The question was at which pressure the volume per atom of Na2S (antifluorite) reaches 19.9 Å³, within 0.2 Å³. I answered it with PBEsol calculations in Quantum ESPRESSO. Only 0, 1.5, 3 and 6 GPa are available as settings for these runs.

First I tried 0 GPa and got 23.0 Å³. With the current value too high, and given that pressure lowers the volume per atom, the sensible next step was 3 GPa. It produced 21.1 Å³. From a linear estimate through the last two runs, the target should be at about 4.9 GPa. At 6 GPa, the nearest available setting, the result was 19.8 Å³. That was close enough, so the search ended after three runs.